This brief seeks the strain along [0001] under uniaxial stress that brings the uniaxial stress of InAu4Bi (R3) to -2.3 GPa within 0.2 GPa, using PET-MAD-S 1.6 in UPET. No settings other than -3, -1.5, +1.5 and +3 % are available for calculation.

At +1.5 %, the first result is 1.2 GPa. So far the value is too high. It is known that more stretching needs more tensile stress. Accordingly, -1.5 % is tried next and gives -1.2 GPa.

The straight line through the two most recent runs meets the target at about -2.9 %. At -3 %, the nearest setting, the result is -2.2 GPa. That is close enough to -2.3 GPa, and the search finishes here.